Which of 9 crystals that contain ruthenium has a density of states near the Fermi level of 0.47 states/eV per atom, within 0.01 states/eV per atom? We calculate the density of states near the Fermi level one candidate at a time with r2SCAN in VASP. All structures had previously been relaxed with PBE, a different method from the one used for the properties. Each candidate's mean atomic mass, already known, appears in the table below.

```
candidate           mean atomic mass (u)
Pt2RuTe6 (C2/m)                    139.6
IrRuSi4 (P4/mmm)                    67.6
Sr2RuS2O2 (Imm2)                    53.2
BaSrRu2O6 (P4/mmm)                  52.3
Co3Ru (C2/m)                        69.5
Co2NiRuSi4 (R-3m)                   48.7
Al2Cu3Ru3 (R-3m)                    68.5
CoPdRuSi6 (I4mm)                    48.3
CoRu3Si4 (Pm)                       59.3
```

Since earlier results for crystals that contain ruthenium show a higher mean atomic mass mostly accompanying a higher density of states near the Fermi level, the search among them relied on this tendency.

We begin with Co2NiRuSi4, which gives 0.37 states/eV per atom. The value falls short of the target, so the next candidate has a higher mean atomic mass. This is Al2Cu3Ru3, with 68.5 u, and it gives 0.47 states/eV per atom. This is the crystal that was sought, and the search ends here.